## Search of crystals of space group Pmc2_1 by band gap

We look for a crystal with a band gap of 0.46 eV, allowing 0.03 eV. There are 8 candidates, all crystals of space group Pmc2_1. The calculations use LDA in GPAW, one candidate at a time. Before these calculations, the structures were relaxed with rev-vdW-DF2.

The candidates and their known mean atomic mass are listed here.

```
candidate	mean atomic mass (u)
PbSnS2	98
TiWO5	45
WMoTe3S	116
Ge2TeS	76
Sn2TeSe	111
GeSnTeS	88
GeSnO2	56
WMoO6	47
```

We choose by mean atomic mass. For crystals of space group Pmc2_1, a higher mean atomic mass has mostly gone with a smaller band gap.

The calculation for GeSnTeS comes first. It gives a band gap of 0.19 eV.

Too low. Next is WMoO6, whose mean atomic mass is lower (47 u). The result is 1.29 eV.

Linear estimate for the mean atomic mass: about 78 u. Nearest remaining candidate: Ge2TeS, with 76 u. Result: 0.70 eV.

Step back over the results. The rule and the values so far bound the mean atomic mass from 76 u to 88 u. No untried candidate fits inside these bounds. Best value reached: 0.70 eV, for Ge2TeS. Runs made in total: three runs.